The question here is which of 16 crystals that contain zinc has a band gap of 1.443 eV, within 0.090 eV. The band gap is calculated with LDA in GPAW 26.7.0, for one candidate at a time.

The mean atomic mass is already known for every candidate and is listed in the table below.

```
candidate   structure  mean atomic mass (u)
MgZn3O4         P-43m                 35.56
ZnIn2O4        spinel                 51.29
ZnGaNiBi         P3m1                100.69
SrZnSbF        P4/nmm                 73.44
Ca2ZnWO6       P2_1/c                 42.54
HfZn        CsCl type                121.94
ZnHgS2            R3m                 82.52
Cs2Zn3N2O      P6/mmm                 63.25
ZnHgTeS           R3m                106.41
ZnCu2GeS4       I-42m                 49.17
Zn2Cd2SeS3       Pmm2                 66.34
ZnS         rock salt                 48.72
ZnCdSi2As4        I-4                 66.71
ZnGa2S4           I-4                 47.58
Zn5Cd2HgS8         Pm                 63.05
HfZnN2           P3m1                 67.97
```

Earlier results for crystals that contain zinc show that those with a higher mean atomic mass mostly have a smaller band gap. This guides the choice among the candidates.

1. Taking ZnCdSi2As4 as the first candidate, we obtain a band gap of 0.890 eV.
2. Since the result falls short of the target, we turn to a lower mean atomic mass and take ZnIn2O4, with 51.29 u, which gives 1.434 eV.

This meets the target 1.443 eV within the tolerance, and the search among the crystals concludes after two runs.